Finding a crystal with a given formation energy among crystals that contain arsenic

We want a crystal with a formation energy of -2.15 eV/atom, to within 0.08 eV/atom, from a list of 14 crystals that contain arsenic. The calculations, with MACE-MPA-0+D3(BJ) in MACE 0.3.16, go one candidate at a time.

Earlier calculations already provide the mean nearest-neighbour distance of each candidate, as listed below.

```json
[
  {"candidate": "Al4SbAsP2", "structure": "P-42m", "mean nearest-neighbour distance (Å)": 2.42},
  {"candidate": "Al8As5P3", "structure": "P2", "mean nearest-neighbour distance (Å)": 2.39},
  {"candidate": "InAs", "structure": "wurtzite", "mean nearest-neighbour distance (Å)": 2.65},
  {"candidate": "Ga4Sb3As", "structure": "Cm", "mean nearest-neighbour distance (Å)": 2.56},
  {"candidate": "Be2SiGeAs2P2", "structure": "P1", "mean nearest-neighbour distance (Å)": 2.20},
  {"candidate": "In4As3P", "structure": "Pmm2", "mean nearest-neighbour distance (Å)": 2.60},
  {"candidate": "AlAsO4", "structure": "P3_121", "mean nearest-neighbour distance (Å)": 1.71},
  {"candidate": "NbAsO4", "structure": "Pnna", "mean nearest-neighbour distance (Å)": 1.85},
  {"candidate": "In2SbAs", "structure": "R3m", "mean nearest-neighbour distance (Å)": 2.70},
  {"candidate": "GaIn2Sb2As", "structure": "Cm", "mean nearest-neighbour distance (Å)": 2.60},
  {"candidate": "Ga4InAs2P3", "structure": "R3m", "mean nearest-neighbour distance (Å)": 2.41},
  {"candidate": "Ga5InAs6", "structure": "P3m1", "mean nearest-neighbour distance (Å)": 2.48},
  {"candidate": "Zn4Si3GeAs8", "structure": "P-4", "mean nearest-neighbour distance (Å)": 2.40},
  {"candidate": "Mg2As2O7", "structure": "C2/m", "mean nearest-neighbour distance (Å)": 1.77}
]
```

Earlier results for crystals that contain arsenic show that those with a larger mean nearest-neighbour distance mostly have a higher formation energy as well. This trend guides the choice among the candidates. Starting with Al8As5P3, we find a formation energy of -0.48 eV/atom. This is too high, so the next candidate should have a smaller mean nearest-neighbour distance: Mg2As2O7, with 1.77 Å. It gives -2.06 eV/atom. A linear estimate from the two latest results suggests a mean nearest-neighbour distance of roughly 1.73 Å. Among those not yet tried, AlAsO4 is nearest, with 1.71 Å. Its result is -2.16 eV/atom. This is close enough to the target of -2.15 eV/atom, so this crystal is the one the search was looking for, found after three runs.